To locate the share of S replaced by Te that brings the lattice parameter b of Cd4SeS3 (Cm) to 4.42 Å (tolerance 0.02 Å), we carried out a series of OFR2 calculations with VASP. Calculations are available only at the following settings: 0, 33.3, 66.7 and 100 %.

The first setting, 33.3 %, gives a value of 4.30 Å.

This is too low, and since the direction of change is not yet known, a second run was made at 66.7 %. It gives 4.41 Å.

With the target of 4.42 Å reproduced within the tolerance, the search is complete.